### Crystals of space group P2_1/c that contain oxygen screened for mean nearest-neighbour distance

The task is to find, among 12 crystals of space group P2_1/c that contain oxygen, one with a mean nearest-neighbour distance of 2.085 Å, within 0.010 Å. Candidates are calculated one by one with SevenNet-0 in SevenNet. For guidance, here is the known mean atomic mass of each candidate:

| candidate | mean atomic mass (u) |
|---|---|
| ScTaO4 | 48 |
| GeSnO4 | 43 |
| Sr2HfNbO6 | 54 |
| Y2Si2O7 | 31 |
| TiVO4 | 27 |
| LuScAl2O6 | 37 |
| BiAsO4 | 58 |
| CaMgO4 | 21 |
| HfNbO4 | 56 |
| Mg3P2O8 | 20 |
| HfSnO4 | 60 |
| TiNbO4 | 34 |

Among crystals of space group P2_1/c that contain oxygen, those with a higher mean atomic mass mostly have a larger mean nearest-neighbour distance. We use this trend to choose the next candidate.

LuScAl2O6 is calculated first and gives 1.850 Å. The result is below the target, so we pick a crystal with a higher mean atomic mass. This is HfSnO4, with 60 u. It yields 2.090 Å. This is within the tolerance. The search is complete.